# Solution: a crystal among crystals of space group P4/mmm that contain copper with a set mean nearest-neighbour distance

Among 11 crystals of space group P4/mmm that contain copper, we look for one with a mean nearest-neighbour distance within 0.03 Å of 2.76 Å. Calculations with r2SCAN-L in VASP are run for one candidate at a time. The mean atomic mass of every candidate is already known and is listed below.

```
candidate  mean atomic mass (u)
AlCu2Mo3                  73.65
Ti2CuW                    85.78
Al3Cu2Rh                  51.82
FeCu                      59.70
CaCuO2                    33.91
Sc3AlCu2                  48.16
MgCuO2                    29.96
SrCuO2                    45.79
Ti3AlCu2                  49.61
Cd4CuPt                  118.04
Nb3AlCu2                  72.13
```

Among crystals of space group P4/mmm that contain copper, a higher mean atomic mass mostly goes with a larger mean nearest-neighbour distance, according to earlier results. We use this to choose the next candidate.

1. The first candidate is SrCuO2, with a mean nearest-neighbour distance of 2.13 Å.
2. Since the value is too low, we choose Ti2CuW, whose mean atomic mass is higher, at 85.78 u. Its result is 2.71 Å.
3. The value falls short of the target, which points to a crystal with a higher mean atomic mass. Cd4CuPt has 118.04 u, and its calculation gives 2.74 Å.

No further crystals need to be checked, since this one is within the tolerance of the target.